At what pressure does the mean nearest-neighbour distance of Al2CuAg2Ir (P-4m2) reach 2.4674 Å, to within 0.0040 Å? This is answered with a series of MACE-MPA-0 calculations in MACE. Runs are possible at 0, 4, 8, 12 and 16 GPa and at no other setting.

At 0 GPa, the initial run yields 2.5210 Å.

Because pressure usually brings the atoms closer together and the current value is too high, the workflow selects 4 GPa as the next setting. It returns 2.4964 Å.

A straight line through the last two runs reaches the target at about 8.7 GPa. The nearest available setting is 8 GPa, which gives 2.4755 Å.

The last step went the right way but not far enough, so the next run is at 16 GPa. It gives 2.4412 Å.

The target is enclosed by the results at 8 GPa and 16 GPa. An intermediate setting, 12 GPa, returns 2.4573 Å.

As the neighbouring settings 8 GPa and 12 GPa bracket 2.4674 Å but both miss the tolerance, the search closes without a result. The nearest value is 2.4755 Å, obtained at 8 GPa, and a straight line between the two results meets the target at approximately 9.8 GPa.

A complete list of the runs, in chronological order, is given below.

| pressure (GPa) | mean nearest-neighbour distance (Å) |
|---|---|
| 0 | 2.5210 |
| 4 | 2.4964 |
| 8 | 2.4755 |
| 16 | 2.4412 |
| 12 | 2.4573 |